**A worked search: formation energy across crystals that contain calcium**

We have 15 crystals that contain calcium. We want one with a formation energy of -3.2784 eV/atom, give or take 0.1000 eV/atom. Each candidate is calculated in turn, using PBEsol in SIESTA. We already know the mean nearest-neighbour distance of every candidate from earlier calculations. Here they are.

```json
[
  {"candidate": "CaLa2SiO6 (R-3)", "mean nearest-neighbour distance (Å)": 1.975},
  {"candidate": "Ca3Li (Cu3Au type)", "mean nearest-neighbour distance (Å)": 3.703},
  {"candidate": "CaPb2Bi2 (P-3m1)", "mean nearest-neighbour distance (Å)": 3.264},
  {"candidate": "CaRh2Si2 (I4/mmm)", "mean nearest-neighbour distance (Å)": 2.531},
  {"candidate": "Ca3Cd2Hg (P-3m1)", "mean nearest-neighbour distance (Å)": 3.185},
  {"candidate": "Ca2HgH6 (I4/mmm)", "mean nearest-neighbour distance (Å)": 2.069},
  {"candidate": "CaZn2BiSb (Pmmm)", "mean nearest-neighbour distance (Å)": 2.709},
  {"candidate": "BaCaTa2O6 (P4/mmm)", "mean nearest-neighbour distance (Å)": 2.167},
  {"candidate": "Ca2TaBiO6 (I4/m)", "mean nearest-neighbour distance (Å)": 2.109},
  {"candidate": "Ca3SeS2 (P-6m2)", "mean nearest-neighbour distance (Å)": 2.850},
  {"candidate": "Ca2ZrTaO6 (P4/mmm)", "mean nearest-neighbour distance (Å)": 2.169},
  {"candidate": "CaO (rock salt)", "mean nearest-neighbour distance (Å)": 2.388},
  {"candidate": "CaCuSi (P-62m)", "mean nearest-neighbour distance (Å)": 2.692},
  {"candidate": "CaMgCuS3 (P-62c)", "mean nearest-neighbour distance (Å)": 2.383},
  {"candidate": "CaMn2CdBi4 (Pmm2)", "mean nearest-neighbour distance (Å)": 2.986}
]
```

In earlier results for crystals that contain calcium, mean nearest-neighbour distance and formation energy mostly rise together. So we pick candidates by their mean nearest-neighbour distance.

We begin with Ca3Li. Its calculated formation energy is 0.0491 eV/atom. Too high, so the next pick has a smaller mean nearest-neighbour distance. That is CaO, at 2.388 Å, and it comes out at -3.1821 eV/atom. We have found the crystal we were looking for. The search is over.